I am looking for the pressure at which the volume per atom of Ti3WO8 (P2/m) comes to 10.37 Å³ (within 0.02 Å³), using PBEsol in SIESTA. My runs are restricted to 0, 2.5, 5 and 7.5 GPa.

I started at 2.5 GPa, which gives 10.48 Å³. The value so far was too high. Since pressure lowers the volume per atom, I moved to 7.5 GPa, on the side this points to, and obtained 10.27 Å³. The linear estimate from the last two runs is about 5.1 GPa. At 5 GPa, the nearest setting I can use, the result is 10.37 Å³. With that, the target of 10.37 Å³ is met within the tolerance, after three runs in total.